Which of 13 crystals of space group C2 has a formation energy of -1.720 eV/atom, within 0.100 eV/atom? We calculate the formation energy candidate by candidate with r2SCAN in VASP 6.6.1.

The table below lists the mean nearest-neighbour distance of each candidate from earlier calculations.

\begin{tabular}{lr}
\hline
candidate & mean nearest-neighbour distance (Å) \\
\hline
V2Mo8Si3Ge3 & 2.524 \\
Hf2Si3Ge & 2.644 \\
Cu4AuSn & 2.629 \\
HfSnTe2Se2 & 2.600 \\
AlGa3Cd2Se8 & 2.448 \\
RuMo & 2.632 \\
Si3SnO8 & 1.644 \\
In7As2P5 & 2.569 \\
Cd2Sn2As3P & 2.578 \\
K2GePbO4 & 2.074 \\
Sc2TaNbO8 & 1.937 \\
Nb3AsP2 & 2.543 \\
Ga3In5Te8 & 2.774 \\
\hline
\end{tabular}

Among crystals of space group C2, a larger mean nearest-neighbour distance mostly goes with a higher formation energy, according to earlier results. We use this to pick the next candidate.

1. The first candidate is In7As2P5, and its formation energy comes out as -0.375 eV/atom.
2. The result lies above the target. We move to a smaller mean nearest-neighbour distance and choose K2GePbO4 (2.074 Å), which yields -1.727 eV/atom.

With its value inside the tolerance around the target of -1.720 eV/atom, this crystal completes the search after two runs.